The aim is to find, among 12 crystals that contain selenium, a crystal whose band gap is within 0.09 eV of 3.91 eV. Each candidate is calculated in turn with PBE0@PBE in GPAW. The calculations use structures previously relaxed with PBEsol.

The known mean atomic mass of the candidates is as follows:

| candidate | structure | mean atomic mass (u) |
|---|---|---|
| KLiSe | P4/nmm | 41.67 |
| Li4SeS | P4/mmm | 23.13 |
| Zn4SeS3 | Pm | 54.58 |
| Li4H4SeSO10 | P1 | 15.14 |
| MgZnCd2Se4 | I-4 | 78.80 |
| SeICl | R-3 | 80.44 |
| MgZnSe2 | Cm | 61.91 |
| MgCdSeS | Pmm2 | 61.94 |
| ZrSnSe4 | I-4 | 87.64 |
| ZnCd2Te2Se | P3m1 | 104.06 |
| Sb4SeS5 | P2_1/m | 72.63 |
| SrSe | rock salt | 83.30 |

Earlier results for crystals that contain selenium show that those with a higher mean atomic mass mostly have a smaller band gap, which guides the choice. We start with MgCdSeS, whose band gap comes out as 3.32 eV. Since the result is too low, we turn to a lower mean atomic mass and take Zn4SeS3 (54.58 u). It gives 3.85 eV. This is the crystal sought, and the search ends.